**Which of the crystals that contain ruthenium has the wanted volume per atom**

Among 14 crystals that contain ruthenium, a crystal with a volume per atom of 13.8 Å³, within 0.2 Å³, is sought. Each volume per atom comes from a SevenNet-0 calculation in SevenNet 0.13.0, done one candidate after another. The table lists the mean atomic mass of each candidate, which is already known.

```
candidate   structure  mean atomic mass (u)
LuRu2Si2       I4/mmm                 86.66
Hf3CoRu2B3       Amm2                 92.11
Co2CuRu            Cm                 70.62
TiRu2GeO8        Immm                 37.55
BaCaRu2O6        Amm2                 47.55
Zn4CuRu        P6/mmm                 71.02
HfRu2Si2       I4/mmm                 87.36
Co5Ru            P2/m                 65.96
CaRuO3           Cmcm                 37.83
RhRu2            C2/m                101.68
CoRu11           Pmm2                 97.56
BaRu2SnO6        Imm2                 55.42
PdRu3SiGe3         Pm                 81.95
Sc2FeRuO6          R3                 34.28
```

Among crystals that contain ruthenium, a higher mean atomic mass has mostly gone with a larger volume per atom in earlier results. The search uses this as a guide.

The search begins with LuRu2Si2, which gives 16.4 Å³. BaRu2SnO6 follows, as its mean atomic mass of 55.42 u is lower and the last result was too high. The result is 13.3 Å³. Using a straight line through the last two results, the target mean atomic mass is about 60.46 u. Among the remaining candidates Co5Ru is closest, at 65.96 u, and yields 11.3 Å³. Co5Ru moved the result away from the target. Mean atomic mass is evidently not the only factor, and the search continues. Since the result is too low, PdRu3SiGe3 is chosen for its higher mean atomic mass (81.95 u). It gives 15.2 Å³. A straight line through the last two results puts the target at a mean atomic mass of about 76.21 u. Of those left, Zn4CuRu comes nearest (71.02 u), and it gives 13.8 Å³. Here the result falls within the tolerance, identifying this crystal as the one looked for.